The aim is to identify, among 12 crystals of space group R3m that contain tin, one with an elastic constant C44 of 35 GPa within 2 GPa, and to this end the candidates are calculated one at a time with MACE-MPA-0 in MACE. As a starting point, the table below collects the formation energy of each candidate, as obtained in earlier calculations.

\begin{tabular}{lr}
\hline
candidate & formation energy (eV/atom) \\
\hline
Ni3Cu3Sn2 & -0.04 \\
YTaNi2Sn2 & -0.41 \\
ZrHf2SnO8 & -3.09 \\
Co3Ag3Sn2 & 0.25 \\
Cu2Ag3PdSn2 & 0.00 \\
Si9Sn & 0.06 \\
YVNi2Sn2 & -0.33 \\
Sn2Pb3Se4S & -0.51 \\
GeSnTeS & -0.24 \\
YNbNi2Sn2 & -0.49 \\
Li4ZnAg2Sn & -0.30 \\
CdSnP2 & -0.05 \\
\hline
\end{tabular}

Among crystals of space group R3m that contain tin, a higher formation energy has mostly gone together with a lower elastic constant C44 in earlier results, which provides a guide for the search.

The search opens with Co3Ag3Sn2, for which the elastic constant C44 comes to 1 GPa.

With the value too low, the next choice is YTaNi2Sn2, which has a lower formation energy of −0.41 eV/atom and gives 57 GPa.

A linear estimate based on the last two results suggests a formation energy of about −0.15 eV/atom. Of the remaining crystals, GeSnTeS (−0.24 eV/atom) lies nearest to this, and its result is 16 GPa.

This falls short of the target, and the search therefore turns to a crystal with a lower formation energy, namely YVNi2Sn2 (−0.33 eV/atom). Its result is 35 GPa.

With this result, the crystal in question is identified as the one that was sought, after four runs in total.